## Picking from crystals that contain caesium the crystal closest to a target band gap

We look among 11 crystals that contain caesium for one whose band gap is 4.70 eV, to within 0.30 eV. Each candidate is calculated separately with G0W0@PBE in VASP 6.6.1. All structures were first relaxed with PBE. The calculations here then started from them. The table lists the known mean atomic mass of each candidate.

<table>
<tr><th>candidate</th><th>structure</th><th>mean atomic mass (u)</th></tr>
<tr><td>CsPbF3</td><td>cubic perovskite</td><td>79</td></tr>
<tr><td>CsNaCl2</td><td>R-3m</td><td>57</td></tr>
<tr><td>CsGaF4</td><td>I-4m2</td><td>46</td></tr>
<tr><td>CsPbBr3</td><td>Amm2</td><td>116</td></tr>
<tr><td>CsMgF3</td><td>cubic perovskite</td><td>43</td></tr>
<tr><td>Cs2Se</td><td>P2_1/c</td><td>115</td></tr>
<tr><td>Cs2RbInF6</td><td>Fm-3m</td><td>58</td></tr>
<tr><td>CsHf2InO6</td><td>P4/mmm</td><td>70</td></tr>
<tr><td>CsBiF6</td><td>R-3</td><td>57</td></tr>
<tr><td>Cs2LiYCl6</td><td>Fm-3m</td><td>57</td></tr>
<tr><td>Cs2LiInCl6</td><td>Fm-3m</td><td>60</td></tr>
</table>

Earlier results for crystals that contain caesium show that those with a higher mean atomic mass mostly have a smaller band gap. That guides the choice here.

The first run, for Cs2RbInF6, gives 8.60 eV. Too high, so we go to a higher mean atomic mass: CsPbF3 (79 u), which gives 4.71 eV. This crystal meets the condition, and the search ends here.